For Zn4TeSe3 (Amm2), the volume per atom depends on share of Se replaced by S. The aim is a value of 21.62 Å³, within 0.20 Å³. The calculations are done with PBEsol in VASP 6.6.1. The settings at which a calculation may be performed are restricted to 0, 33.3, 66.7 and 100 %.

Start at 33.3 %. The result is 22.92 Å³. The value is too high. With one run, the direction is open. A second run at 66.7 % yields 22.08 Å³. A linear estimate puts the target near 85 %. The nearest setting available is 100 %. There the result is 21.30 Å³. Result: no setting fits. The neighbours 66.7 % and 100 % straddle the target of 21.62 Å³. Both miss it by more than the tolerance. The closer value is 21.30 Å³, for 100 %. A straight line between the two results reaches the target at about 86 %.